At which strain along [0001] under uniaxial stress does the density of CoPt (R-3m) reach 15.59 g/cm³, within 0.01 g/cm³? SevenNet-0 calculations in SevenNet 0.13.0 are used to find out. The accessible settings are limited to -4.5, -3, -1.5 and 0 %.

We start at 0 % and obtain 15.38 g/cm³.
Because stretching a crystal usually lowers its density, a value that is too low points to -1.5 % as the next setting. That run gives 15.49 g/cm³.
By a linear estimate, the target lies at about -2.9 %. The next run uses -3 %, the nearest available, and gives 15.59 g/cm³.
This meets the target within the tolerance, which ends the search.

For reference, the full sequence of runs is tabulated below.

```
strain (%)	density (g/cm³)
0	15.38
-1.5	15.49
-3	15.59
```